## Selecting from crystals that contain gadolinium by volume per atom

This workflow searches 11 crystals that contain gadolinium for one whose volume per atom equals 17.270 Å³ to within 0.500 Å³, calculating candidates one after another with CHGNet 0.3.0 in the chgnet package.

Each candidate's mean atomic mass is already known and serves as a guide. The values are listed below.

```
candidate           mean atomic mass (u)
Gd3AlC (Pm-3m)                     102.1
GdInAu (P-62m)                     156.3
Gd2SO2 (P-3m1)                      75.7
GdTaO4 (P2/c)                       67.0
GdIn3 (Cu3Au type)                 125.4
GdSn3 (Cu3Au type)                 128.3
GdVO4 (I4_1/amd)                    45.4
GdO (zinc blende)                   86.6
GdErV2O8 (I-4m2)                    46.2
GdZn (CsCl type)                   111.3
Gd2SeO2 (P-3m1)                     85.1
```

In earlier results for crystals that contain gadolinium, crystals whose mean atomic mass is higher mostly have a volume per atom that is larger, which serves as a guide for the selection. For Gd2SeO2, the first crystal calculated, the volume per atom is 18.480 Å³. This is too high, so the next candidate should have a lower mean atomic mass. The choice is Gd2SO2, whose mean atomic mass is 75.7 u, and it gives 17.391 Å³. Since the result lies within the tolerance around the target of 17.270 Å³, this crystal is the one sought, and the search is complete.